Our task is to find the biaxial strain in the (001) plane that brings the density of NbO2 (I4_1/amd) to 5.71 g/cm³, within 0.03 g/cm³. Each trial is a calculation with r2SCAN, run in VASP 6.6.1. The available settings are limited to -3, -1.5, 0, +1.5 and +3 %. Other settings cannot be computed.

The first run, at 0 %, gives 5.85 g/cm³. Here the result is too high. Since stretching a crystal usually lowers its density, we can tell where to look rather than guess. The next run uses +3 %, and it yields 5.57 g/cm³. Drawing a straight line through the last two results, we expect the target near +1.5 %. We run at +1.5 %, the closest setting available, and obtain 5.71 g/cm³. The result lies within the tolerance, so no further runs are needed.